## Screening crystals that contain cadmium by effective electron mass

Among 12 crystals that contain cadmium, one with an effective electron mass of 0.159 mₑ to within 0.005 mₑ is sought. Each candidate in turn is calculated with r2SCAN in the unnamed code.

Earlier calculations give the band gap of each candidate, as listed below.

| candidate | structure | band gap (eV) |
|---|---|---|
| Zn7CdO8 | Amm2 | 0.888 |
| Mg2CdWO6 | Imm2 | 2.171 |
| Cd5Se4S | R3m | 1.053 |
| Mg2Cd2HgSe5 | C2 | 1.478 |
| CdHg2S3 | Imm2 | 0.337 |
| ZnCd3SeS3 | Amm2 | 1.553 |
| Mg2ZnCd2Te5 | R3m | 1.566 |
| Cd3TeSeS | Cm | 0.991 |
| ZnCd4Te5 | Imm2 | 1.219 |
| Cd5Se4S | Imm2 | 1.088 |
| Zn3CdSeS3 | Amm2 | 1.609 |
| MgZn2CdS4 | P3m1 | 2.193 |

Previous results for crystals that contain cadmium show band gap and effective electron mass rising mostly together, those with a larger band gap having a larger effective electron mass. This guides the selection.

MgZn2CdS4 is taken first, with a result of 0.207 mₑ. The result is too high. The next candidate therefore has a smaller band gap: Mg2CdWO6, at 2.171 eV, which gives 0.566 mₑ. The result for Mg2CdWO6 moved away from the target, against the rule of thumb, so the band gap is not all that counts. The search goes on. Since the value is too high, CdHg2S3 is chosen next for its smaller band gap of 0.337 eV. It yields 0.045 mₑ. A straight line through the last two results puts the target at a band gap of about 0.738 eV. Among the crystals left, Zn7CdO8 comes nearest, with 0.888 eV, and it gives 0.156 mₑ. The result agrees with 0.159 mₑ within the tolerance, which identifies this crystal as the one sought.